### TiH (P4_2/mmc): adjusting biaxial strain in the (001) plane to reach a set maximum zone-centre phonon frequency without LO shift

At what biaxial strain in the (001) plane does TiH (P4_2/mmc) have a maximum zone-centre phonon frequency without LO shift of 1445.8 cm⁻¹, within 3.0 cm⁻¹? MACE-MPA-0 runs in MACE 0.3.16 are used to find out. The available settings are -2.4, -1.2, 0, +1.2 and +2.4 %, and nothing in between can be run.

The first run, at 0 %, gives 1427.3 cm⁻¹. Too low so far. With a single point the direction is unknown, so +2.4 % is tried next, giving 1411.5 cm⁻¹. From the last two runs, a linear estimate gives roughly -2.8 %. -2.4 % is the nearest setting on offer, and it yields 1466.1 cm⁻¹. The target lies between the results at -2.4 % and 0 %. So -1.2 %, between them, comes next. It gives 1446.6 cm⁻¹. Here the search ends, since the result is within the tolerance. Exactly 1445.8 cm⁻¹ lies at about -1.15 %, interpolating between runs.